To settle which strain along [100] under uniaxial stress yields a uniaxial stress of -4.5 GPa for LaTaO4 (Cmc2_1), within 0.9 GPa, a series of r2SCAN calculations was run in VASP. Runs are available at -3, -1.5, +1.5 and +3 % and at no other settings.

To begin with, a run at +1.5 % gives 4.8 GPa. It is known that more stretching needs more tensile stress. Since the value found so far is too high, the search shifts accordingly to -1.5 %, where the result is -4.8 GPa. This result is close enough to the target of -4.5 GPa, and the search stops.